Aim: find among 16 crystals of four elements one whose effective electron mass is 0.74 mₑ, within 0.02 mₑ. Candidates are run one by one with r2SCAN in GPAW. The table below gives the minimum direct gap of every candidate, taken from earlier calculations.

```
candidate   structure  minimum direct gap (eV)
GeSnTeSe          R3m                     0.57
Rb2AgSbBr6      Fm-3m                     2.20
CaTiSO2        P4/mmm                     1.62
Zn4CdTe4Se        R3m                     0.82
RbKMg2F6        Fm-3m                     8.28
Sr2HfTiO6        Amm2                     3.31
AgHgSI           Pmma                     1.67
Ge5SnTeSe5       P3m1                     0.59
Ga5InAs3P3         Cm                     1.11
NaTi2BiO6      P4/mmm                     2.76
Sr2SnPbO6       Fm-3m                     0.55
Ba3HfSn2O9     P4/mmm                     2.55
AlInCu2O4        C2/m                     1.49
CdPbTeS           R3m                     1.23
AlGa2Ag3S6       P31c                     1.67
BaSrZr2O6        Cmcm                     3.97
```

Earlier results for crystals of four elements show that those with a larger minimum direct gap mostly have a larger effective electron mass, which guides the choice here.

1. The calculation for Sr2HfTiO6, the first candidate, gives 1.94 mₑ.
2. Too high. Moving to a smaller minimum direct gap, we try Sr2SnPbO6 (0.55 eV), which gives 0.14 mₑ.
3. Linear estimate from the last two results: a minimum direct gap of about 1.47 eV. The closest remaining candidate is AlInCu2O4, at 1.49 eV, which gives 0.54 mₑ.
4. On a straight line through the last two results, the target would lie at a minimum direct gap of roughly 1.96 eV. Among the remaining candidates Rb2AgSbBr6 comes closest, with 2.20 eV. It gives 0.28 mₑ.
5. Rb2AgSbBr6 went the wrong way, contrary to the rule of thumb. Clearly minimum direct gap does not settle the matter on its own, and we carry on. As the result is below the target, the next candidate should have a larger minimum direct gap. NaTi2BiO6, at 2.76 eV, comes out at 0.74 mₑ.

This is within tolerance, so the answer is NaTi2BiO6, with 0.74 mₑ against a target of 0.74 mₑ. In all, five runs were needed.